Among 11 crystals that contain phosphorus, we seek one whose Debye temperature is 366 K within 10 K, calculating candidates one by one with MACE-MPA-0 in MACE.

The mean atomic mass of each candidate is already known and listed below.

```
candidate,structure,mean atomic mass (u)
Al2InP2N,Pm,41
In4BiSbP2,R3m,106
Al3Ga3As2P4,Cm,47
TaNbP2,C2/m,84
In3Sb2P,Cmcm,103
Al4PN3,P-43m,23
BaNa3Sr2P3,Amm2,53
AlGa3Sb2P2,Amm2,68
VMnAsP,P3m1,53
AlIn2Sb2P,I-4m2,89
BeGeAsP,R3m,47
```

Earlier results for crystals that contain phosphorus show that those with a higher mean atomic mass mostly have a lower Debye temperature, and this guides the choice of candidates. VMnAsP comes first and gives 506 K. A value that is too high calls for a higher mean atomic mass, so TaNbP2, whose mean atomic mass is 84 u, is calculated next, giving 359 K. This crystal meets the target of 366 K, so the search ends after two runs.